This section looks for the strain along [1-100] under uniaxial stress at which the minimum direct gap of ZnSnO3 (R3c) is 1.961 eV, within 0.008 eV. All runs use r2SCAN in VASP. Calculations can be carried out only at the following settings: 0, +1.2, +2.4 and +3.6 %.

A first run at +3.6 % yields 1.805 eV.

With the first run at the end of the available range and its result too low, all remaining candidates lie on one side. +1.2 % is tried next and gives 1.920 eV.

A straight line through the last two runs reaches the target at about +0.3 %. The nearest available setting is 0 %, which gives 1.965 eV.

The search is complete, since this value is within the tolerance.